For BaSrTi2O6 (Amm2), which strain along [010] under uniaxial stress gives a minimum direct gap of 2.421 eV? Within 0.020 eV is close enough. Calculations with PBE in VASP 6.6.1 will tell. Calculations can be run at -1.5, 0, +1.5 and +3 %, and at no other setting.

The first run is at 0 %. It gives 2.225 eV. That is too low. One run cannot show which way to go, so we try a second setting, at +3 %. It gives 2.079 eV.

That took us further from the target. A run on the other side, at -1.5 %, gives 2.416 eV. This is within the tolerance, so the search ends.